Finding the biaxial strain in its plane that gives BiSb3Te6 (single layer) a chosen band gap

This search looks for the biaxial strain in its plane that gives BiSb3Te6 (single layer) a band gap of 0.95 eV ± 0.01 eV. The runs are made with LAK in VASP 6.6.1. All calculations start from structures relaxed with PBEsol. Results can be obtained at 0, +0.5, +1 and +1.5 % only.

The search starts at 0 %. The result is 0.98 eV. The first run used a setting at one end of the range. Its value was too high. Only settings on one side remain. The next run uses +1 %. It gives 0.92 eV. The linear estimate from the last two runs is about +0.50 %. The next run uses the nearest available setting, +0.5 %, and gives 0.95 eV. This lies within the tolerance. The search ends after three runs.